We search 14 crystals that contain lead for a minimum direct gap of 1.098 eV, allowing a deviation of 0.100 eV. The calculations, one candidate at a time, use HSEsol in the unnamed code. The structures entering these calculations come from an earlier relaxation with PBE.

The mean atomic mass of every candidate is known in advance and is given in the following table.

```json
[
  {"candidate": "Ba2HfPbO6", "structure": "P4/mmm", "mean atomic mass (u)": 75.6},
  {"candidate": "PbTiO3", "structure": "cubic perovskite", "mean atomic mass (u)": 60.6},
  {"candidate": "TlPbI3", "structure": "Cmcm", "mean atomic mass (u)": 158.5},
  {"candidate": "SnPb4Te2Se3", "structure": "R3m", "mean atomic mass (u)": 144.0},
  {"candidate": "PbTiO3", "structure": "P4mm", "mean atomic mass (u)": 60.6},
  {"candidate": "CdPb2Te2Se", "structure": "P-3m1", "mean atomic mass (u)": 143.5},
  {"candidate": "Cd2PbSe2S", "structure": "P-3m1", "mean atomic mass (u)": 103.7},
  {"candidate": "SnPbO3", "structure": "cubic perovskite", "mean atomic mass (u)": 74.8},
  {"candidate": "SnPb2Te2Se", "structure": "P-3m1", "mean atomic mass (u)": 144.5},
  {"candidate": "ZrTi2Pb3O9", "structure": "Cmm2", "mean atomic mass (u)": 63.5},
  {"candidate": "HfPbO3", "structure": "cubic perovskite", "mean atomic mass (u)": 86.7},
  {"candidate": "PbS", "structure": "rock salt", "mean atomic mass (u)": 119.6},
  {"candidate": "ZrHfPb2O6", "structure": "P4/mmm", "mean atomic mass (u)": 78.0},
  {"candidate": "TiSnPb2O6", "structure": "Pmm2", "mean atomic mass (u)": 67.7}
]
```

We can guide the search with a trend seen in earlier results for crystals that contain lead: where the mean atomic mass is higher, the minimum direct gap is mostly smaller.

As a first candidate we take ZrHfPb2O6, which gives 3.391 eV. Since we are above the target, the next candidate should have a higher mean atomic mass. We choose CdPb2Te2Se, whose mean atomic mass is 143.5 u, and get 1.093 eV. That makes this crystal the one sought, and no further candidates need to be checked.